This search looks through 15 crystals that contain potassium for a band gap of 5.3 eV, within 0.2 eV. I ran PBEsol calculations in VASP for one candidate after another.

Below, each candidate is shown with its mean atomic mass, known in advance.

| candidate | structure | mean atomic mass (u) |
|---|---|---|
| KF | P6_3/mmc | 29.0 |
| KBr | P6_3/mmc | 59.5 |
| KCl | CsCl type | 37.3 |
| KNaBr2 | R-3m | 55.5 |
| KBr | P6_3mc | 59.5 |
| K3SBr | Pm-3m | 45.9 |
| KYSe2 | P4/mmm | 71.5 |
| KZr4As3 | R-3m | 78.6 |
| KCl | P6_3/mmc | 37.3 |
| KAg4Br | I4/mcm | 91.7 |
| KBr | P-3m1 | 59.5 |
| KI | I4/mmm | 83.0 |
| K4Mg3CuF12 | P4/mmm | 26.0 |
| KMgF3 | R-3m | 24.1 |
| KI | P6_3/mmc | 83.0 |

Earlier results for crystals that contain potassium link the two properties: a higher mean atomic mass mostly means a smaller band gap. I pick the candidate accordingly.

Starting candidate: KYSe2, result 0.1 eV.

Since the value falls short of the target, I took KMgF3, whose mean atomic mass is lower at 24.1 u. The result was 7.0 eV.

The result is above the target. Next came K3SBr, with a higher mean atomic mass of 45.9 u, which gave 1.7 eV.

From a straight line through the last two results, the target lies at a mean atomic mass of about 31.1 u. The run for KF, the nearest remaining candidate at 29.0 u, gave 5.4 eV.

This is the crystal the search was meant to find, and no further candidates need checking.